Calculations with LAK in VASP are carried out on 10 crystals that contain nitrogen, one at a time, to find one with a band gap of 0.8 eV, within 0.1 eV. The geometries were taken from an earlier relaxation carried out with PBE. The mean atomic mass is already known for each candidate and is listed in the following table.

| candidate | mean atomic mass (u) |
|---|---|
| TaMoN2 (P3m1) | 76.23 |
| ZrTaN2 (P4/mmm) | 75.05 |
| AlIn2N3 (Cmc2_1) | 49.77 |
| MgGeN2 (Pna2_1) | 31.24 |
| ScGa2In3N6 (P3m1) | 51.08 |
| In5As4N (Cm) | 88.78 |
| TaNb2N3 (Cmcm) | 68.13 |
| Sc2GaInN4 (R3m) | 41.31 |
| Sn3N4 (P31c) | 58.88 |
| Zr3CN2 (Immm) | 52.28 |

The selection of candidates is guided by earlier results for crystals that contain nitrogen, in which a higher mean atomic mass mostly goes with a smaller band gap.

1. For TaNb2N3, the first crystal considered, the calculation gives 0.0 eV.
2. Since the result falls short of the target, the next candidate should have a lower mean atomic mass. Sn3N4, at 58.88 u, is selected and yields 0.8 eV.

This crystal meets the criterion, and no further candidates need to be examined.